# Biaxial strain in the (0001) plane as a route to a target minimum direct gap in MgZnAl3GaO8 (R3m)

Task: find the biaxial strain in the (0001) plane that gives MgZnAl3GaO8 (R3m) a minimum direct gap of 4.05 eV, within 0.01 eV. The answer comes from PBE calculations done in CP2K 2026.2. The crystal structures were relaxed beforehand with PBEsol. Only -1.6, -0.8, 0, +0.8 and +1.6 % are possible as settings for the runs.

At 0 %, the first value is 3.96 eV. This is below the target, and one run cannot tell which way to move. A second run at +1.6 % gives 3.78 eV. By a linear estimate from the last two runs, the target lies at about -0.80 %. The next run uses the nearest setting, -0.8 %, and gives 4.01 eV. The last step went the right way but not far enough. The next run, further on at -1.6 %, gives 4.05 eV. That meets the target within the tolerance, so the search finishes with four runs.